## Which biaxial strain in the (001) plane gives GeO2 (rutile) the volume per atom we want?

At which biaxial strain in the (001) plane does the volume per atom of GeO2 (rutile) reach 9.56 Å³, within 0.04 Å³? I answer this with r2SCAN calculations in VASP. You can choose among -3, -1.5, 0, +1.5 and +3 %, since these are the settings at which runs can be done.

My first run, at 0 %, gives 9.35 Å³.

With the value too low, I look at what we know: stretching a crystal usually gives it more volume. This points me to +1.5 %, and that run gives 9.54 Å³.

The result lies within the tolerance, so I am done after two runs.